The target was a volume per atom of 11.07 Å³ for ZrO2 (fluorite), within 0.04 Å³, reached by varying the pressure. The calculations used PBE in ABINIT 10.8.3. Runs were possible only at 0, 4, 8, 12 and 16 GPa.

A first calculation at 0 GPa returned 11.15 Å³. The last value came out too high. As pressure lowers the volume per atom, the appropriate side was clear, and 4 GPa produced 10.96 Å³. Results for the neighbouring settings 0 GPa and 4 GPa fell on either side of 11.07 Å³, both outside the tolerance, so no setting was found. Interpolating linearly gave about 1.7 GPa. The closest run was 0 GPa, with 11.15 Å³.